Which of the crystals that contain indium has the wanted effective hole mass

This entry searches 9 crystals that contain indium for one with an effective hole mass of 0.438 mₑ, within 0.040 mₑ. Each candidate is calculated in turn with LDA in CP2K. All calculations start from structures that had already been relaxed with PBE. The table below lists the band gap of each candidate, taken from earlier calculations.

| candidate | structure | band gap (eV) |
|---|---|---|
| Ga3InP4 | R3m | 0.62 |
| YScIn2N4 | Fmmm | 1.10 |
| Sc2AlIn2BN6 | Cm | 1.30 |
| YScIn2N4 | C2 | 0.70 |
| AlGaIn2O6 | Cm | 1.25 |
| Y4AlInN6 | Pmmm | 0.85 |
| Y5InN6 | C2/m | 0.61 |
| Al2Ga3In3N8 | Cm | 0.76 |
| Al2Ga3InAs6 | C2 | 0.31 |

Among crystals that contain indium, a larger band gap has mostly gone with a larger effective hole mass in earlier results. That is a useful guide for picking the next candidate.

The first crystal calculated is Sc2AlIn2BN6. Its effective hole mass is 1.268 mₑ.

That is above the target. Next comes Y4AlInN6, with a smaller band gap of 0.85 eV, and it gives 0.414 mₑ.

So this is the crystal in question, and the search stops after two runs.